### Selection of crystals of two elements by melting point

Which of 15 crystals of two elements has a melting point of 2344 K, within a tolerance of 60 K? To answer this, the melting point is computed for each candidate in turn with PBEsol in VASP 6.6.1. Melting was simulated with a machine-learned potential, and the result corrected to PBEsol. Earlier calculations provide the Debye temperature of each candidate, as listed in the following table.

| candidate | structure | elastic Debye temperature (K) |
|---|---|---|
| SrGa2 | P6/mmm | 294 |
| SrTe | rock salt | 210 |
| SrSe | rock salt | 267 |
| PbS | rock salt | 229 |
| Ca2Ge | antifluorite | 315 |
| ZrOs | CsCl type | 364 |
| ScPt | CsCl type | 256 |
| BaAl4 | I4/mmm | 362 |
| PtSb | NiAs type | 205 |
| ZrNi | Cmcm | 285 |
| HfRh3 | Cu3Au type | 411 |
| Rb2Se | antifluorite | 140 |
| Rb2Te | antifluorite | 118 |
| PtBi | NiAs type | 177 |
| YAl2 | cubic Laves | 485 |

In crystals of two elements, a higher Debye temperature has usually been associated with a higher melting point. This observation, limited to crystals of two elements, guides the order in which candidates are examined.

1. The first candidate is PtBi, and its melting point comes out at 1068 K.
2. The value lies below the target. The next candidate is therefore HfRh3, with a higher Debye temperature of 411 K, and its calculation yields 2304 K.

The result matches the target of 2344 K, so this crystal is the one sought, found after two runs.